The search covers 11 crystals of space group P1 that contain phosphorus and seeks a Young's modulus of 69 GPa, within 1 GPa. Each step is one PET-MAD-S 1.6+D3(BJ) calculation in UPET.

Known mean nearest-neighbour distances of the candidates, from earlier calculations:

| candidate | mean nearest-neighbour distance (Å) |
|---|---|
| AlGa3In2As5P | 2.45 |
| Al2Ga8Sb6AsP3 | 2.48 |
| Ga6In6Sb9AsP2 | 2.56 |
| Ga2In2Sb2AsP | 2.50 |
| TaNbP2 | 2.52 |
| AlGa4Sb3AsP | 2.49 |
| AlGa3In2As3P3 | 2.41 |
| Al2Ga8Sb6As3P | 2.51 |
| Ga6In6Sb9As2P | 2.57 |
| AlGa3In2AsP5 | 2.39 |
| AlGa6InAs4P4 | 2.39 |

Earlier results for crystals of space group P1 that contain phosphorus show that those with a larger mean nearest-neighbour distance mostly have a lower Young's modulus. This guides the choice.

Starting with Al2Ga8Sb6AsP3, the calculation gives 91 GPa.

Too high, so next a crystal with a larger mean nearest-neighbour distance: Al2Ga8Sb6As3P, at 2.51 Å. It gives 88 GPa.

Since the value is too high, the next candidate has a larger mean nearest-neighbour distance: TaNbP2, with 2.52 Å. Result: 257 GPa.

TaNbP2 moved the result away from the target, against the rule of thumb. So mean nearest-neighbour distance is not all that counts. The search continues. To lower the result, the next crystal has a larger mean nearest-neighbour distance: Ga6In6Sb9As2P, 2.57 Å, giving 68 GPa.

This matches the target of 69 GPa, so this crystal is the one sought. The search ends after four runs.